### Which share of Se replaced by Te brings GaIn3Se4 (single layer) to the set formation energy

Target: a formation energy of −0.44 eV/atom for GaIn3Se4 (single layer), within 0.01 eV/atom, to be reached by adjusting the share of Se replaced by Te. Runs use r2SCAN in VASP. Runs are possible only at 0, 25, 50, 75 and 100 %.

Starting at 75 %: −0.47 eV/atom. Too low. With one point the direction is unknown, so the next run is at 25 %, giving −0.59 eV/atom. The last change moved away from the target, so 100 %, on the other side, is next and gives −0.44 eV/atom. This is within the tolerance, so the search ends.